This page tracks a search: what biaxial strain in the (001) plane brings the volume per atom of Zr3HfTi2N6 (Amm2) to 11.13 Å³, to within 0.05 Å³? The calculations use PBE in VASP 6.6.1. The workflow accepts only -3, -1.5, 0, +1.5 and +3 % as settings, so the answer has to come from this list.

The first run, at +3 %, gives 11.89 Å³. So far the result is too high. We know that stretching a crystal usually gives it more volume, so the next run uses 0 % and gives 11.36 Å³. The linear estimate from the last two runs points to about -1.3 %, so we run the nearest setting, -1.5 %, and get 11.10 Å³. That is close enough to the target of 11.13 Å³, and the search ends.